The goal is the strain along [010] under uniaxial stress at which MgSiO3 (Cmcm) has a volume per atom of 8.127 Å³, to within 0.009 Å³. Runs use r2SCAN+D4 in the unnamed plane-wave code. Runs are only possible at the settings -1, 0, +1 and +2 %.

At -1 %, the calculation gives 8.002 Å³. The current result is too low, and stretching a crystal usually gives it more volume. The search therefore moves to +1 % and obtains 8.124 Å³. The result lies within the tolerance, and the search ends after two runs.